Choosing among crystals that contain platinum by their Young's moduli

Problem: find a crystal among 9 crystals that contain platinum with a Young's modulus of 157.7 GPa, within 6.0 GPa. Method: calculate the Young's modulus with MACE-MPA-0 in MACE, candidate by candidate.

We begin from earlier calculations, which give the following volume per atom for the candidates.

| candidate | structure | volume per atom (Å³) |
|---|---|---|
| AlPtIrAs | Pmn2_1 | 16.0 |
| MnFeNi4Pt2 | C2/m | 12.7 |
| PdPtW | Imm2 | 15.3 |
| Ta2NiPtSi2 | P2_1/m | 14.3 |
| MnNiPdPt | P2/m | 14.3 |
| PtIrSi2 | P2_1/m | 14.9 |
| NiPt3 | Cu3Au type | 14.6 |
| NiPt7Si5Ge3 | Pm | 15.5 |
| PdPt3TeSe3 | Pm | 23.4 |

Earlier results for crystals that contain platinum show that those with a larger volume per atom mostly have a lower Young's modulus. This guides the choice.

For the first candidate, MnFeNi4Pt2, the calculation gives 252.3 GPa. Since the value is too high, we choose AlPtIrAs, whose volume per atom is larger, at 16.0 Å³. Its result is 133.7 GPa. The linear estimate from the last two results is a volume per atom of about 15.3 Å³. Of the crystals left, PdPtW, at 15.3 Å³, is nearest, and it gives 343.6 GPa. From a straight line through the two latest results, we expect the target near a volume per atom of 15.9 Å³. The nearest remaining candidate is NiPt7Si5Ge3, with 15.5 Å³, which gives 158.0 GPa. No further crystals need to be checked, since this one is within the tolerance of the target.